### The pressure that gives ZrTiN2 (P4/mmm) a chosen lattice parameter c

At what pressure does ZrTiN2 (P4/mmm) have a lattice parameter c of 4.4366 Å, within 0.0020 Å? PBE runs in SIESTA are used to find out. The available settings are 0, 2, 4 and 8 GPa, and nothing in between can be run.

At 4 GPa, the first result is 4.4256 Å. Because pressure usually shortens the lattice parameters, a value that is too low calls for a move toward 0 GPa. There the result is 4.4469 Å. From the last two runs, a linear estimate gives roughly 1.9 GPa. 2 GPa is the nearest setting on offer, and it yields 4.4360 Å. That is within the tolerance of the target, so the search ends.